**Progress on screening crystals that contain sulfur by maximum zone-centre phonon frequency without LO shift**

The task is to pick out, from 12 crystals that contain sulfur, one with a maximum zone-centre phonon frequency without LO shift of 298.62 cm⁻¹ within 7.00 cm⁻¹. The candidates are calculated singly with PET-MAD-S 1.6 in UPET 0.3.1. The table below collects the mean nearest-neighbour distance of each candidate, taken from earlier calculations.

| candidate | mean nearest-neighbour distance (Å) |
|---|---|
| Ag2HgGeS4 (I-4) | 2.3597 |
| CsY2CuS4 (Cmcm) | 2.6220 |
| Na3AsS3 (R3c) | 2.5059 |
| Ni2SO (P4/mmm) | 2.1858 |
| MgCd3SeS3 (Pm) | 2.5175 |
| GeSb2S4 (I-4m2) | 2.7033 |
| Mg2Cu4Se3S3 (P3m1) | 2.3307 |
| BaZrS3 (P6_3/mmc) | 2.7402 |
| Pb6TeSe2S3 (C2/m) | 2.9343 |
| Sn5PbS6 (C2/m) | 2.8636 |
| Cd4SeS3 (Pmm2) | 2.5580 |
| Sn2SN2 (P6_3/mmc) | 2.2581 |

Earlier results for crystals that contain sulfur show that those with a larger mean nearest-neighbour distance mostly have a lower maximum zone-centre phonon frequency without LO shift. We use this to guide the choice. Our first calculation, for Ni2SO, gives 395.49 cm⁻¹. That is too high, so we moved to a crystal with a larger mean nearest-neighbour distance: Ag2HgGeS4, at 2.3597 Å. It gives 348.79 cm⁻¹. Drawing a straight line through the two latest results, the target should sit at a mean nearest-neighbour distance of roughly 2.5465 Å. Among those left, Cd4SeS3 is nearest at 2.5580 Å. Its result is 289.71 cm⁻¹. A linear estimate from the last two results points to a mean nearest-neighbour distance near 2.5281 Å. The nearest remaining candidate is MgCd3SeS3 (2.5175 Å), which gives 323.28 cm⁻¹. Here is where things stand: no remaining candidate has a mean nearest-neighbour distance between 2.5175 Å and 2.5580 Å, which is the window the results and the search rule point to. The nearest value we found was 289.71 cm⁻¹, for Cd4SeS3. That closes the search.